# Strain along [100] under uniaxial stress needed for a chosen minimum direct gap in AlGaCu2Se4 (I-4)

The minimum direct gap of AlGaCu2Se4 (I-4) should come to 1.711 eV, within 0.006 eV. I search over the strain along [100] under uniaxial stress, with GLLB-SC in GPAW. Before computing the values, I relaxed the structures with PBEsol. I can only run the calculation at -1.5, 0, +1.5 and +3 %.

I begin with 0 % and get 1.680 eV. Below the target. To find the direction, I add a run at +3 %. It gives 1.601 eV. Drawing a straight line through the last two results, I expect the target at about −1.2 %. At −1.5 %, the nearest setting, the result is 1.714 eV. That is within the tolerance, so I stop here.